I want to find the pressure at which WC (P-6m2) has a shortest interatomic distance of 2.198 Å, within 0.002 Å. For this, I run PBE calculations in the unnamed plane-wave code. My calculations are restricted to the settings -2, -1, 0, 0.9, 2.1, 4.5, 9, 22.5 and 30 GPa, so I cannot evaluate any value in between.

The first run, at -1 GPa, gives 2.209 Å. The last run left the value too high. Given that pressure usually brings the atoms closer together, the next setting should be 0.9 GPa. With it I get 2.206 Å.

I estimate the target at about 5.97 GPa with a straight line through the previous two runs. Running at 4.5 GPa, the nearest setting, I obtain 2.199 Å. That meets the target of 2.198 Å within the tolerance, and the search ends after three runs.